Identifying a crystal with a specified density among crystals that contain hafnium

This section reports on a search among 16 crystals that contain hafnium for one with a density of 2.5 g/cm³, with a tolerance of 0.4 g/cm³. Each candidate is calculated in turn with PBE in VASP.

For all candidates the mean atomic mass is available in advance. The values are as follows.

| candidate | structure | mean atomic mass (u) |
|---|---|---|
| KHfAs | P6_3/mmc | 97.50 |
| La3Hf | ReO3 type | 148.81 |
| Hf2Pd2Se2Br2O3 | P6/mmm | 85.05 |
| Hf3CrF | Pm-3m | 121.29 |
| Hf5C3 | Pm-3m | 116.06 |
| Hf2C | P4/mmm | 123.00 |
| Nd2Hf2F | P4/mmm | 132.89 |
| HfN | P4/mmm | 96.25 |
| Hf2Ti2Ge3 | P4/mmm | 95.80 |
| Hf3WO9 | P1 | 66.41 |
| Hf3Ta2F | P4/mmm | 152.73 |
| Hf3F2 | Pm-3m | 114.69 |
| Li3Hf3Pb | P6mm | 109.07 |
| Hf2O | P-31m | 124.33 |
| HfB | rock salt | 94.65 |
| HfSi3O8 | P3m1 | 32.56 |

Earlier results for crystals that contain hafnium show that those with a higher mean atomic mass mostly have a higher density, and this guides the choice of candidates.

The search started from Li3Hf3Pb, for which the calculated density is 9.3 g/cm³. The result lies above the target. Accordingly, HfSi3O8 was selected, whose mean atomic mass of 32.56 u is lower. Its calculation yielded 2.7 g/cm³. This crystal is therefore the one sought, and the search is concluded after two runs.